Using WC in PySCF, we calculated the band gap of one candidate at a time, looking among 13 crystals of three elements for a value of 0.51 eV within 0.07 eV. We took the crystal structures as previously relaxed with PBEsol.

The table below listed the candidates with their mean atomic mass, which was known before the search began.

```
candidate,structure,mean atomic mass (u)
LiLaAg2,P4/mmm,90
HgPbS2,P4/mmm,118
GaInS2,Pmn2_1,62
InAlSb2,P3m1,96
K5AgTe3,P-62m,76
LaInN2,P4/mmm,70
AlGa7N8,P-4m2,39
Zn2CdO3,P3m1,49
TiSnO3,P4mm,43
TaRuSb,half-Heusler,135
TmNiBi,half-Heusler,146
KPrH2,P-3m1,46
B6AsN5,P31m,17
```

Among crystals of three elements, earlier results showed that the band gap was mostly smaller where the mean atomic mass was higher. The search followed this trend. The search started with GaInS2. Its band gap was 1.24 eV. Since the last result was too high, a candidate with a higher mean atomic mass was taken. For InAlSb2 (96 u), 0.46 eV was obtained. This crystal fell within the tolerance, so the search was complete after two runs.